Strain along [111] under uniaxial stress required for a given volume per atom of Fe (fcc)

Calculations with PBEsol in GPAW are used to find the strain along [111] under uniaxial stress that gives Fe (fcc) a volume per atom of 10.10 Å³, with a tolerance of 0.01 Å³. Runs are available at 0, +0.5, +1 and +1.5 % and at no intermediate or further settings.

The first run, at 0 %, gives 10.06 Å³. So far the result is too low. From physics, stretching a crystal usually gives it more volume. Accordingly, +1 % was run next, and it gave 10.13 Å³. A linear estimate based on the last two runs gives +0.57 %. This is rounded to the nearest available setting, +0.5 %, which gives 10.09 Å³. The result is within the tolerance, which ends the search. In total, three runs were needed.